Take 12 crystals of space group Immm. We look for a shear modulus of 189 GPa, with a tolerance of 4 GPa. We calculate one crystal after another with PET-OMAD-S in UPET. The table below lists the mean nearest-neighbour distance for each candidate. These values come from earlier calculations.

| candidate | mean nearest-neighbour distance (Å) |
|---|---|
| HfTa6C7 | 2.22 |
| Zr2Ti2NbN5 | 2.17 |
| WGe3O8 | 1.93 |
| NbAl2C3 | 2.15 |
| Ti2VC3 | 2.10 |
| Cu2Pt | 2.58 |
| NiW2B2 | 2.08 |
| La2Sc3N5 | 2.26 |
| Zr3Hf2C2N3 | 2.26 |
| Lu2Sc3N5 | 2.25 |
| FeW2B2 | 2.10 |
| TaVB4 | 1.95 |

Among crystals of space group Immm, earlier results link the two properties. A larger mean nearest-neighbour distance mostly comes with a lower shear modulus. That guides the next choice.

1. First up is La2Sc3N5, which gives 83 GPa.
2. Below target. We go to TaVB4, with its smaller mean nearest-neighbour distance of 1.95 Å, and get 216 GPa.
3. Draw a straight line through the last two results. It puts the target at a mean nearest-neighbour distance of about 2.01 Å. Of the crystals left, NiW2B2 comes nearest, at 2.08 Å. It gives 192 GPa.

This meets 189 GPa within the tolerance. So the search has found its crystal.